Locating a prescribed work function within films that contain antimony

This section searches 13 films that contain antimony for a work function of 2.77 eV, with a tolerance of 0.05 eV. The calculations use r2SCAN in VASP and proceed candidate by candidate. For each candidate, the mean nearest-neighbour distance is already known from previous calculations. The table below shows these values.

```
candidate,crystal structure,film,mean nearest-neighbour distance (Å)
La2Sb(100),I4/mmm,6.9 Å,3.2983
InAuSb2(11-20),P3m1,4.3 Å,2.6717
LaPd2Sb2(100),P4/nmm,9.3 Å,2.7318
TaFeSb(110),half-Heusler,10.4 Å,2.4836
GaSb(100),I-4m2,10.9 Å,2.8831
RhSb3(110),Im-3,3.3 Å,2.5105
NiSbS(001),P2_13,11.7 Å,2.3801
ZnSnSb2(110),I-42d,6.7 Å,2.6841
ThSb(001),rock salt,15.7 Å,3.1376
OsSb2(100),Pnnm,14.9 Å,2.6061
ThSb2(100),P4/nmm,6.5 Å,3.1258
SbAs(11-20),R3m,18.3 Å,2.6473
TiSb2(101),I4/mcm,10.8 Å,2.8119
```

Among films that contain antimony, a larger mean nearest-neighbour distance has in earlier results mostly gone together with a smaller work function. The search draws on this tendency.

For LaPd2Sb2(100), the first candidate, the calculation yields 4.20 eV.

Too high a result points to a crystal with a larger mean nearest-neighbour distance. The choice is ThSb(001), with 3.1376 Å. It yields 3.43 eV.

The value lies above the target. A larger mean nearest-neighbour distance is called for, and La2Sb(100), at 3.2983 Å, gives 2.74 eV.

This value is close enough to the target of 2.77 eV. The search among the crystals ends here.